**A wanted minimum direct gap among sheets that contain zirconium**

Which of these 13 sheets that contain zirconium has a minimum direct gap of 2.242 eV, within 0.040 eV? I calculate the minimum direct gap one candidate at a time, with r2SCAN+D3(BJ) in VASP 6.6.1. The mean nearest-neighbour distance of every candidate is already known from earlier calculations. I list them here.

\begin{tabular}{lrr}
\hline
candidate & form & mean nearest-neighbour distance (Å) \\
\hline
ZrHfS4 & 2 layers & 2.5435 \\
ZrHfSn2S8 & 2 layers & 2.5386 \\
ZrHfSe3S & single layer & 2.6088 \\
Zr2Se3S & 3 layers & 2.6246 \\
ZrHf2Se6 & single layer & 2.6677 \\
Zr2PtSnS8 & single layer & 2.4702 \\
ZrSn2S6 & 2 layers & 2.5600 \\
ZrBrN & single layer & 2.3477 \\
ZrSeS & 3 layers & 2.6056 \\
ZrHf2Te2S4 & 2 layers & 2.6084 \\
Zr2Hf3S10 & single layer & 2.5427 \\
Zr2HfTiSe8 & 2 layers & 2.6265 \\
ZrTiP2Cl2 & single layer & 2.4832 \\
\hline
\end{tabular}

My choice follows earlier results for sheets that contain zirconium, in which the minimum direct gap is mostly smaller where the mean nearest-neighbour distance is larger. Starting with ZrSeS: 1.478 eV. Too low a result was obtained, and the next candidate, Zr2PtSnS8, was picked for its smaller mean nearest-neighbour distance of 2.4702 Å. Its result is 1.342 eV. Zr2PtSnS8 went the wrong way, contrary to the rule of thumb. The mean nearest-neighbour distance does not decide everything. The search goes on. Since the value fell short of the target, the next candidate was ZrBrN, with a smaller mean nearest-neighbour distance of 2.3477 Å. Its result was 2.252 eV. This crystal meets the target. Done after three runs.